**Finding the strain along [1-100] under uniaxial stress that gives TaSe2 (R-3m) a chosen volume per atom**

Using rev-vdW-DF2 in VASP, we search for the strain along [1-100] under uniaxial stress at which the volume per atom of TaSe2 (R-3m) comes to 22.255 Å³, allowing a deviation of 0.020 Å³. Our calculations admit no settings other than 0, +0.8, +1.6 and +2.4 %.

We begin at +1.6 % and obtain 22.488 Å³. The value so far is too high. Since stretching a crystal usually gives it more volume, the next run moves to 0 %, which gives 22.246 Å³. The result is close enough to the target of 22.255 Å³, so no further run is needed.